Finding the biaxial strain in the (001) plane that gives Ba2HfTiO6 (P4mm) a chosen band gap

We want to find the biaxial strain in the (001) plane at which Ba2HfTiO6 (P4mm) has a band gap of 2.296 eV, give or take 0.010 eV. To get there we run PBEsol calculations in GPAW. The settings we can run are -3, -1.5, 0, +1.5 and +3 %, and those are the only ones available to us.

A first run at 0 % gives 2.441 eV. The result is too high, and we need a second point to know which way to move. At -3 % we get 2.588 eV. A straight line through the last two runs reaches the target at about +3.0 %. The nearest setting we can use is +3 %, and it gives 2.297 eV. That is within the tolerance, and the search stops after three runs.